**Screening of crystals that contain sodium for a target volume per atom**

A search is made among 13 crystals that contain sodium for a volume per atom of 16.912 Å³, within 1.000 Å³. One candidate at a time is calculated, with PBEsol in GPAW 26.7.0. Each candidate's mean atomic mass is known from the start. The values are as follows.

| candidate | structure | mean atomic mass (u) |
|---|---|---|
| NaPbAs | P4/nmm | 101.70 |
| NaY2FeO6 | R-3 | 35.26 |
| BaNaBi | P-62m | 123.10 |
| NaSrSb | P-62m | 77.46 |
| NaLi5S3 | Imm2 | 17.10 |
| NaSr2NbS6 | Fm-3m | 48.35 |
| Na6TeC | P-6m2 | 34.69 |
| NaSr2SiI | P4mm | 70.64 |
| NaAuCl2 | Amm2 | 72.72 |
| KNa2CoF6 | Fm-3m | 25.80 |
| NaSn2BiO6 | Cmm2 | 56.54 |
| NaBH4 | Cmcm | 6.31 |
| NaMgHBr2 | Pmmm | 41.62 |

Among crystals that contain sodium, a higher mean atomic mass has mostly gone with a larger volume per atom in earlier results. The choice is guided by this.

The first candidate is NaBH4, with a volume per atom of 9.579 Å³.

Since the last value falls short of the target, a candidate with a higher mean atomic mass is chosen. Na6TeC (34.69 u) gives 24.919 Å³.

A linear estimate from the last two results places the target near a mean atomic mass of 19.88 u. The closest remaining candidate, NaLi5S3 at 17.10 u, gives 16.746 Å³.

This crystal meets the target. The search was completed in three runs.